We look for the strain along [0001] under uniaxial stress that brings the uniaxial stress of KAgMo2C2 (P-6m2) to 2.266 GPa, to within 0.200 GPa, calculating with SevenNet-l3i5 in SevenNet 0.13.0. The settings available for the runs were -1.5, -0.75, +0.75 and +1.5 %, and no others.

We start at -1.5 %, which gives -2.272 GPa. The value so far is too low. Since more stretching needs more tensile stress, the next setting should lie on the side that corrects this, so we try -0.75 %, which gives -1.115 GPa.

From the last two runs, a linear estimate gives about +1.44 %. We take the nearest available setting, +1.5 %, and obtain 2.175 GPa. The result is within the tolerance, so the search is complete after three runs in total.